Exercise: the mean nearest-neighbour distance of AlGaSbAs (P3m1) as a function of the biaxial strain in the (0001) plane

Problem: at which biaxial strain in the (0001) plane does the mean nearest-neighbour distance of AlGaSbAs (P3m1) reach 2.549 Å, within 0.002 Å? We answer this with PBE calculations in GPAW. Calculations are available only at the following settings: -1.6, -0.8, 0, +0.8 and +1.6 %.

The first run, at -1.6 %, gives 2.532 Å. So far the result is too low. We know that stretching a crystal usually moves its atoms apart. Following that, the next run uses 0 % and yields 2.549 Å. With this result inside the tolerance, the search ends after two runs.